Which biaxial strain in the (0001) plane gives CdTe (wurtzite) a band gap of 1.087 eV, within 0.010 eV? To find out, we ran HSE06@PBE calculations in GPAW at several settings. Before these calculations, all structures were relaxed with PBE. The available settings for this search are 0, +1, +2 and +3 %, so the answer has to be taken from these alone.

A first calculation at +2 % gives a value of 1.173 eV.

That result is too high. To see which direction lowers it, a second run is made at +3 %, giving 1.090 eV. Since this matches the target of 1.087 eV within the tolerance, no further runs are needed.